## Finding the strain along [001] under uniaxial stress that gives FeNi (P4/mmm) a specified maximum zone-centre phonon frequency without LO shift

This problem asks for the strain along [001] under uniaxial stress that brings the maximum zone-centre phonon frequency without LO shift of FeNi (P4/mmm) to 300.26 cm⁻¹, within 0.60 cm⁻¹. Each run is an EAM calculation in LAMMPS. Calculations can be carried out only at the following settings: -1.6, -0.8, 0, +0.8 and +1.6 %.

The initial calculation at 0 % yields 297.02 cm⁻¹.

The value is too low, but the direction in which to move is not yet known. A second run is therefore made at −0.8 %, giving 299.88 cm⁻¹. The result agrees with the target of 300.26 cm⁻¹ within the tolerance, so the search is complete after two runs.